The task was to find the biaxial strain in the (001) plane that brought the volume per atom of TiTa4VC4 (C2/m) to 11.90 Å³, within 0.03 Å³. Each run was a PBEsol calculation done in VASP. We could only run calculations at -1, 0, +1 and +2 %, so we limited the search to these settings.

We started at +1 % and got 12.09 Å³.

At this point the value was too high. We knew that stretching a crystal usually gives it more volume, so we chose -1 % as the next setting, on the side that this pointed to. It gave 11.76 Å³.

From the last two points, a straight line gave about -0.2 % for the target. The nearest available setting was 0 %. It gave 11.92 Å³.

This was within the tolerance, so the search stopped here.